The search covers 10 crystals that contain manganese and looks for a formation energy of 0.40 eV/atom within 0.07 eV/atom. Each candidate is calculated in turn with PBEsol in GPAW 26.7.0.

The mean atomic mass is available for all candidates beforehand:

```
candidate    structure  mean atomic mass (u)
MnMoB8            P2/m                  23.7
MnCo5Ni2        I4/mmm                  58.4
MnSnO3             R3c                  44.3
MnWC2             Amm2                  65.7
MnCoPd2           C2/m                  81.7
MnCoBi            Pnma                 107.6
MnNiBi2O6           R3                  62.8
Mn3In2Ru3C2      P-4m2                  72.2
SrMnAuAs2        I-4m2                  97.9
CaMn2S3          P-3m1                  41.0
```

In earlier results on crystals that contain manganese, mean atomic masses and formation energies mostly rise together, a higher mean atomic mass going with a higher formation energy. The search relies on this.

The search starts with SrMnAuAs2, whose formation energy comes out as -0.48 eV/atom.

This is too low, so the next candidate has a higher mean atomic mass: MnCoBi, with 107.6 u. It gives 0.36 eV/atom.

The search stops here, since this crystal matches 0.40 eV/atom.